## Locating the biaxial strain in the (110) plane that yields the required strain normal to the plane in Rb4ZrSe4 (P-43m)

To find the biaxial strain in the (110) plane giving Rb4ZrSe4 (P-43m) a strain normal to the plane of 1.031 % (tolerance 0.200 %), a series of PBEsol calculations was carried out in VASP. Runs can be carried out at -2, -1, +1 and +2 %, and nowhere in between.

The first run, at +1 %, gives -0.845 %. At this stage the result is too low. It is known that a crystal that is stretched in a plane usually gets thinner across it, so the search moved to -1 %, which gave 0.909 %. This meets the target within the tolerance, so the search is complete after two runs.